Using PET-MAD-S 1.6 in UPET, candidates from 11 crystals that contain strontium are calculated in turn to find a longitudinal speed of sound of 3.609 km/s, within 0.090 km/s. Each candidate and its volume per atom, computed earlier:

\begin{tabular}{lrr}
\hline
candidate & structure & volume per atom (Å³) \\
\hline
SrAl3Ge3Pb2H3 & R3 & 19.90 \\
BaSrZn2N2F2 & P4mm & 15.15 \\
SrZrAs2 & R-3m & 24.99 \\
Sr2AuP & Heusler & 26.37 \\
BaSrCl4 & Pmmn & 30.65 \\
SrZnNF & P4/nmm & 14.25 \\
SrTaNO2 & Pmc2\_1 & 13.27 \\
SrMg2Al & P4/mmm & 26.58 \\
Ba2SrSO6 & Fm-3m & 13.62 \\
Ra2SrP2O8 & R-3m & 15.21 \\
SrSn2 & P4\_332 & 34.61 \\
\hline
\end{tabular}

Guide for the choice: in earlier results for crystals that contain strontium, volume per atom and longitudinal speed of sound mostly move in opposite directions, a larger volume per atom with a lower longitudinal speed of sound. A first calculation for Ra2SrP2O8 gives 4.048 km/s. That is too high, so the next candidate should have a larger volume per atom: SrAl3Ge3Pb2H3, with 19.90 Å³, which gives 3.618 km/s. This is the crystal sought, and the search ends.